A target density of 5.585 g/cm³ for Cr4AlCuSe8 (F-43m), within 0.004 g/cm³, is approached by varying the strain along [110] under uniaxial stress, with each run computed using PBEsol in GPAW. The accessible settings were limited to -2, -1, 0, +1 and +2 %, and no intermediate values were considered.

An initial run at 0 % yields 5.543 g/cm³. The current value was too low. Given that stretching a crystal usually lowers its density, a run at -1 % was carried out, and 5.564 g/cm³ was found.

From a straight line through the two most recent results, the target is expected at about -2.0 %. At -2 %, the nearest available setting, 5.585 g/cm³ is obtained. With this value, the target of 5.585 g/cm³ is reached within the tolerance after three runs, and the search was stopped.